Which pressure gives ScTaO4 (P-4m2) a lattice parameter a of 3.438 Å, within 0.002 Å? Runs with LDA in GPAW 26.7.0 settle this. We may carry out runs at 0, 2.5, 5, 7.5 and 10 GPa and at no intermediate or additional settings.

Starting at 0 GPa, the calculation gives 3.447 Å. So far the result is too high, and pressure usually shortens the lattice parameters. This points to 5 GPa, where we obtain 3.428 Å. A linear estimate from the last two runs puts the target near 2.4 GPa. We take the closest setting, 2.5 GPa, and obtain 3.438 Å. The result agrees with the target of 3.438 Å within the tolerance, so no further runs are needed.